**In search of the right biaxial strain in the (001) plane: the mean nearest-neighbour distance of Fe8Co7Ni (P4/mmm)**

For Fe8Co7Ni (P4/mmm), I searched for the biaxial strain in the (001) plane that sets its mean nearest-neighbour distance to 2.4764 Å, within 0.0010 Å, using MACE-MPA-0 in MACE. I could only run the calculations at -1, 0, +1 and +2 %, so the answer has to come from those settings.

My first run, at −1 %, gives 2.4644 Å. So far the value was too low. It is well established that stretching a crystal usually moves its atoms apart, so the next setting to try was 0 %, and it gave 2.4699 Å.

Drawing a straight line through the last two results, I expect the target near +1.2 %. I ran the closest available setting, +1 %, and got 2.4767 Å. That is close enough to the target of 2.4764 Å, so the search ends after three runs.